A search among crystals of space group R-3m for a prescribed volume per atom

The question addressed here is which of 11 crystals of space group R-3m has a volume per atom of 16.76 Å³, within 0.20 Å³. The volume per atom is calculated with RPBE in SIESTA, one candidate at a time. The mean atomic mass of each candidate is already known and is listed below.

```
candidate   mean atomic mass (u)
WMo                          140
Hf3N2                        113
RhRu                         102
CdAu4                        180
CoAg2O2                       61
Ni3Sn2S2                      68
Zn4GaHgOs2                   114
NiRu                          80
Nb7Pt6                       140
Hf3NbN4                       86
CoAgO2                        50
```

For crystals of space group R-3m, earlier results indicate that the volume per atom is mostly larger where the mean atomic mass is higher. The choice of the next candidate follows this. The first crystal calculated is CdAu4, with the result 19.26 Å³. With the value too high, WMo is chosen next for its lower mean atomic mass of 140 u. Its result is 16.65 Å³. The result matches the target of 16.76 Å³, so this is the crystal that was looked for.